## Matching a desired band gap within a set of crystals of space group R-3

The question here is which of 12 crystals of space group R-3 has a band gap of 2.2 eV, within 0.3 eV. The band gap is calculated one candidate at a time with LDA in VASP 6.6.1. The geometries were taken from an earlier relaxation with PBEsol.

For all candidates, the mean atomic mass is known in advance. The values are as follows.

| candidate | mean atomic mass (u) |
|---|---|
| MgSnO3 | 38.20 |
| MgHfF6 | 39.60 |
| In6WO12 | 56.04 |
| ZrCu2WO6 | 49.81 |
| MgTiF6 | 23.27 |
| TaNbAg2O6 | 58.56 |
| MgZrF6 | 28.69 |
| BaSnF6 | 46.25 |
| Ba2Hf7Se16 | 111.51 |
| Mo6PbS8 | 69.29 |
| CaSnF6 | 34.10 |
| BaBiO3 | 78.86 |

For crystals of space group R-3, previous results indicate that the band gap is mostly smaller where the mean atomic mass is higher. This trend is used to choose candidates.

A first calculation, for MgZrF6, yields 6.9 eV.

This is too high, so a crystal with a higher mean atomic mass is next: Mo6PbS8, whose mean atomic mass is 69.29 u. It gives 0.0 eV.

From a linear estimate through the last two results, the target lies near a mean atomic mass of 56.35 u. The closest remaining candidate is In6WO12, at 56.04 u, which gives 2.1 eV.

This crystal therefore meets the requirement, which completes the search.